Band gap as the selection criterion among crystals that contain magnesium

The target was a band gap of 0.8 eV, within 0.1 eV, among 9 crystals that contain magnesium. Calculations used LDA in GPAW, one candidate at a time. The calculations used structures relaxed beforehand with HSE06.

For all candidates, the mean atomic mass was known beforehand:

```
candidate,structure,mean atomic mass (u)
MgInAgSe3,Cm,80.65
MgCu2GeSe2S2,C2,55.76
Mg5CdS6,Cm,35.52
Mg2SbN3,Cmc2_1,35.40
MgSnBiP,I2_12_12_1,95.74
MgSnO3,Cmcm,38.20
MgSiP2,I-42d,28.58
Ca5Mg3C16,Fmmm,19.40
MgCd5S6,Cm,64.89
```

The search drew on earlier results for crystals that contain magnesium, in which a higher mean atomic mass mostly coincided with a smaller band gap.

The first calculation, for Mg5CdS6, returned 2.6 eV. Too high. A higher mean atomic mass was sought, and MgInAgSe3, at 80.65 u, gave 0.0 eV. Linear estimate of the mean atomic mass at the target: about 66.76 u. Nearest remaining candidate: MgCd5S6 (64.89 u). Result: 1.1 eV. The search ended without a match. Based on the results so far and the rule that guided the search, the wanted crystal was expected to have a mean atomic mass between 64.89 u and 80.65 u, but no untried candidate fell in that range. The closest result was that of MgCd5S6, at 1.1 eV.